For GaN (zinc blende), the aim was to find the share of Ga replaced by Al at which the transverse speed of sound reaches 4.2 km/s, to within 0.1 km/s. The calculations were made with PET-OMat-S in UPET. Runs are possible only at the following settings: 0, 25, 50, 75 and 100 %.

At 100 %, the first calculation gave 6.3 km/s.

With the extreme setting of the first run giving too high a result, every remaining candidate lay on a single side of it. Of these, 50 % was tried next, and the calculation returned 5.0 km/s.

A linear estimate from the last two runs places the target at about 19 %. I ran the nearest available setting, 25 %, and obtained 4.6 km/s.

The last two runs, joined by a straight line, suggest about 0 %. At 0 %, the nearest setting available, the result was 4.2 km/s.

With this result the target is met within the tolerance, after four runs.